The task is to find, among 13 crystals of space group R32, a crystal with a c-axis product of resistivity and mean free path of 4.3 ×10⁻¹⁶ Ω m² to within 0.5 ×10⁻¹⁶ Ω m². Each candidate is calculated in turn with r2SCAN in the unnamed code.

The volume per atom of each candidate is known from earlier calculations and is listed in the following table.

```
candidate,volume per atom (Å³)
InPd5,15.6
VMo2N3,9.6
InAg5,17.9
Au5Sn,18.4
InCu5,13.0
TiAl5,16.0
IrRu5,13.6
Au5Pd,17.1
InAu5,18.1
PtRu5,13.8
Al5W,15.1
VW2N3,9.6
AgAu5,17.5
```

Since earlier results for crystals of space group R32 show a larger volume per atom mostly accompanying a larger c-axis product of resistivity and mean free path, the search among them relied on this tendency.

We begin with PtRu5, which gives 5.7 ×10⁻¹⁶ Ω m². Since the result lies above the target, we turn to a crystal with a smaller volume per atom, namely IrRu5 (13.6 Å³), which yields 4.4 ×10⁻¹⁶ Ω m². Since this result lies within the tolerance, the crystal is the one sought, and no further candidates were needed.